**Finding the biaxial strain in the (0001) plane that gives TaMo3S8 (P-6m2) a target mean nearest-neighbour distance**

For TaMo3S8 (P-6m2) we ask which biaxial strain in the (0001) plane gives a mean nearest-neighbour distance of 2.4262 Å within 0.0020 Å. The answer comes from a series of vdW-DF-cx calculations carried out in SIESTA. We can only run the calculation at the following settings: 0, +1.5, +3 and +4.5 %.

The starting run at +4.5 % comes out at 2.4605 Å. The value so far is too high. Since stretching a crystal usually moves its atoms apart, the next run uses +1.5 %, which gives 2.4364 Å.

A straight line through the last two runs reaches the target at about +0.2 %. The nearest setting available is 0 %, and it gives 2.4254 Å. With this, we are within the tolerance of the target, and no further runs are needed.

The following table summarises the runs discussed so far, from first to last.

```
strain (%)  mean nearest-neighbour distance (Å)
4.5                                      2.4605
1.5                                      2.4364
0                                        2.4254
```